### Search over pressure for a set volume per atom in PdPbS2 (Imma)

This brief seeks the pressure that brings the volume per atom of PdPbS2 (Imma) to 22.44 Å³ within 0.20 Å³, using PW91 in SIESTA. Only the following settings can be calculated: 0, 2, 4 and 8 GPa.

At 0 GPa, the first result is 23.01 Å³.

4 GPa is chosen next because the value is too high and pressure lowers the volume per atom. It gives 20.94 Å³.

A straight line through the last two runs reaches the target at about 1.1 GPa. The nearest available setting is 2 GPa, which gives 21.81 Å³.

Between 0 GPa and 2 GPa the result crosses 22.44 Å³, but no available setting gets close enough. The nearer of the two is 0 GPa (23.01 Å³). A straight-line estimate places the target at about 0.9 GPa.